Screening crystals that contain iridium for a given density of states near the Fermi level

We search 12 crystals that contain iridium for a density of states near the Fermi level of 0.29 states/eV per atom, within 0.04 states/eV per atom, calculating one candidate after another with PBE as implemented in GPAW. The table below summarizes what earlier calculations give for the mean nearest-neighbour distance of each candidate.

```
candidate      structure  mean nearest-neighbour distance (Å)
PtIrSi      half-Heusler                                2.461
CoIrRu              Imm2                                2.607
Pd2PtIrSi4            Pm                                2.437
Al4CuIr             I422                                2.572
Al4CuIr           P4/mmm                                2.562
Al2CuIr           P4/mmm                                2.598
LiAl2Ir          Heusler                                2.619
AlNiIrRu             R3m                                2.463
CuIr3              P-6m2                                2.686
FeIr3         Cu3Au type                                2.703
NiIrSi4           P4/mmm                                2.393
IrMo                Pmma                                2.726
```

The choice is guided by earlier results for crystals that contain iridium: those whose mean nearest-neighbour distance is larger mostly have a density of states near the Fermi level that is higher.

We begin with FeIr3, whose density of states near the Fermi level comes out as 1.23 states/eV per atom.

Too high, so a smaller mean nearest-neighbour distance is called for. The next choice is PtIrSi, at 2.461 Å, and it yields 0.31 states/eV per atom.

It therefore matches the target of 0.29 states/eV per atom, and the search is complete.